This section determines the pressure at which MoAsBr (R3m) has a mean nearest-neighbour distance of 2.5380 Å, to within 0.0004 Å, using LDA calculations in VASP. Only a fixed set of settings could be run, namely 0, 0.5, 1 and 2 GPa.

A first run at 0 GPa resulted in 2.5404 Å. The last result was too high, and because pressure usually brings the atoms closer together, the following run used 0.5 GPa. It returned 2.5382 Å. With this value inside the tolerance, I ended the search, having made two runs.